At what share of Cd replaced by Hg does CdS (wurtzite) arrive at a lattice parameter c of 6.8916 Å, give or take 0.0040 Å? The search below answers this with PBE calculations in the unnamed code. Because runs can only be performed at 0, 33.3, 66.7, 83.3 and 100 %, the question comes down to choosing among these settings.

At 33.3 %, the opening run comes out at 6.8629 Å.

The result lies below the target. To find out which way to go, a second run is made at 66.7 %, and it gives 6.8927 Å.

The result sits close enough to the target to count as a hit, and the search finishes after two runs.

Between the runs, the value would hit exactly 6.8916 Å at about 65.5 %.